In search of the right pressure: the band gap of K2SiF6 (Fm-3m)

At which pressure does the band gap of K2SiF6 (Fm-3m) reach 8.304 eV, within 0.070 eV? Calculations with PBEsol in VASP 6.6.1 are used to answer this question. Within this study, a crystal can be computed at 0, 3, 6, 9 and 12 GPa only.

An initial run is made at 0 GPa, and it gives 7.463 eV. With the extreme setting of the first run giving too low a result, every remaining candidate lay on a single side of it. Of these, 6 GPa was tried next, and the calculation returned 8.282 eV. That is close enough to the target of 8.304 eV, so the search stops after two runs.